### Finding the biaxial strain in the (0001) plane that gives W2C (CdI2 type) a prescribed strain normal to the plane

For W2C (CdI2 type), the strain normal to the plane depends on the biaxial strain in the (0001) plane. The aim is to find the setting that gives 0.8 % within a tolerance of 0.2 %, and PBEsol calculations in GPAW 26.7.0 are used for this. Calculations can be carried out at the following settings only: -1.6, -0.8, +0.8 and +1.6 %.

The search is begun at −1.6 %, where 1.6 % is found. It is known that a crystal that is stretched in a plane usually gets thinner across it. With the current value too high, the setting is therefore moved to +0.8 %, and −0.8 % is obtained. If the last two points are joined by a straight line, the target is met at roughly −0.80 %. At −0.8 %, the nearest setting that can be used, the result is 0.8 %. This meets the target: at −0.8 %, the value is 0.8 %.